Search among crystals of space group P3m1 for a specified band gap

This search concerns 11 crystals of space group P3m1, of which one with a band gap within 0.200 eV of 3.893 eV is to be found. Each candidate is evaluated separately in VASP 6.6.1 with HSEsol. The crystal structures used here had previously been relaxed with PBEsol.

The candidates and their previously known mean atomic masses are as follows.

| candidate | mean atomic mass (u) |
|---|---|
| AlIn3As4 | 83.9 |
| HgCdTe2 | 142.1 |
| Zn3CdSeS3 | 60.5 |
| In3SbAsP | 95.4 |
| Mg2HgTe2Se | 97.2 |
| Hg2SeS | 128.1 |
| Sc2AlGaN4 | 30.3 |
| Ga2AsN | 57.1 |
| Ti3GeO8 | 28.7 |
| ScAl3In2N6 | 36.6 |
| AlGaSbAs | 73.3 |

The choice of candidates is guided by earlier results for crystals of space group P3m1, in which a higher mean atomic mass mostly goes with a smaller band gap. A first calculation for Zn3CdSeS3 gave a band gap of 2.534 eV. As the last result is too low, Sc2AlGaN4, with a lower mean atomic mass (30.3 u), was calculated next and gave 3.957 eV. This crystal reproduces 3.893 eV within the tolerance and is therefore the one that was looked for.